Which crystal fits? A target minimum direct gap among crystals of space group P1

There are 11 crystals of space group P1 to choose from. We look for one with a minimum direct gap of 5.962 eV, within 0.100 eV. The minimum direct gap is calculated with r2SCAN+D3(BJ) in VASP, one candidate at a time.

For each candidate, the mean nearest-neighbour distance is already known from previous calculations. The table collects them.

| candidate | mean nearest-neighbour distance (Å) |
|---|---|
| P8Se11O | 2.190 |
| P8TeSe11 | 2.293 |
| H2SeO3 | 1.213 |
| In4SeS3 | 2.569 |
| P8Se11S | 2.259 |
| Se5S | 2.303 |
| H2SO3 | 1.160 |
| TeH2O3 | 1.245 |
| AlIn3Se4 | 2.523 |
| Be4I5Br3 | 2.287 |
| AlIn2Se3 | 2.492 |

Earlier data on crystals of space group P1 help here. In these, the minimum direct gap is mostly smaller where the mean nearest-neighbour distance is larger. This tells us which candidate to try.

First comes In4SeS3. The calculated minimum direct gap is 1.921 eV. The result is below the target. The next candidate should have a smaller mean nearest-neighbour distance. We take TeH2O3, whose mean nearest-neighbour distance is 1.245 Å. It gives 4.217 eV. This is too low. So we pick a crystal with a smaller mean nearest-neighbour distance: H2SO3, with 1.160 Å. It gives 5.992 eV. The value agrees with 5.962 eV within the tolerance. So this crystal is the one we wanted.